Take 14 crystals of four elements. We're looking for a formation energy of -0.431 eV/atom, to within 0.080 eV/atom. We compute one candidate at a time, with PBEsol in VASP. What we know going in is the mean atomic mass of every candidate:

```json
[
  {"candidate": "AlGaNi4Re2 (C2/m)", "mean atomic mass (u)": 88},
  {"candidate": "Fe5CoNiPt (P4/mmm)", "mean atomic mass (u)": 74},
  {"candidate": "ScNbGe2Te8 (Cm)", "mean atomic mass (u)": 109},
  {"candidate": "Hf2TiWO8 (Cmm2)", "mean atomic mass (u)": 60},
  {"candidate": "LaRu2BiO6 (P4/mmm)", "mean atomic mass (u)": 65},
  {"candidate": "SnPbTeSe (Pm)", "mean atomic mass (u)": 133},
  {"candidate": "ZnSbAsO (P4/nmm)", "mean atomic mass (u)": 70},
  {"candidate": "CaY4CdSe8 (F-43m)", "mean atomic mass (u)": 81},
  {"candidate": "MnNiRhGe (F-43m)", "mean atomic mass (u)": 72},
  {"candidate": "Pb6Te2SeS3 (P3m1)", "mean atomic mass (u)": 139},
  {"candidate": "HfTiMo2Si8 (P2)", "mean atomic mass (u)": 54},
  {"candidate": "Cs2CoCuF6 (Fm-3m)", "mean atomic mass (u)": 50},
  {"candidate": "ScCN2F (Cmcm)", "mean atomic mass (u)": 21},
  {"candidate": "TiRuBi2O6 (R-3)", "mean atomic mass (u)": 66}
]
```

We look at earlier results for crystals of four elements. Those with a higher mean atomic mass mostly show a higher formation energy. So we choose with that in mind.

Let's begin with Hf2TiWO8. We get -3.018 eV/atom.

That's below the target. We go for a higher mean atomic mass: Pb6Te2SeS3, with 139 u. Result: -0.329 eV/atom.

A linear estimate from the last two results says: mean atomic mass near 136 u. The nearest candidate left is SnPbTeSe, with 133 u. Result: -0.391 eV/atom.

Good. This is the crystal we wanted.